### Looking among crystals that contain copper for one with a given density

The aim is to find, among 9 crystals that contain copper, a crystal whose density is 6.32 g/cm³ to within 0.20 g/cm³. Each candidate is calculated in turn with PBEsol using GPAW 26.7.0. The mean atomic mass is already known for every candidate and is listed below.

| candidate | structure | mean atomic mass (u) |
|---|---|---|
| HfCuAgHgS4 | I-4 | 84.8 |
| Al3Cu | P4/mmm | 36.1 |
| Ga2Cu2Te3S | C2 | 85.2 |
| Al6Cu2Pt | P-3m1 | 53.8 |
| Fe3Co2Cu7 | P-4m2 | 60.9 |
| K2CuPbI6 | Fm-3m | 111.0 |
| CdCuCl4 | I-4 | 53.0 |
| TiCuPt | half-Heusler | 102.2 |
| GaCuTe2 | P4/mmm | 97.1 |

Since earlier results for crystals that contain copper show that a higher mean atomic mass mostly comes with a higher density, that relation is used to decide which candidate to try.

1. The search begins with GaCuTe2, for which the density is 7.37 g/cm³.
2. The result is too high, so a crystal whose mean atomic mass is lower comes next. That is HfCuAgHgS4 (84.8 u), which gives 6.36 g/cm³.

Since this meets the target value 6.32 g/cm³, the search is finished.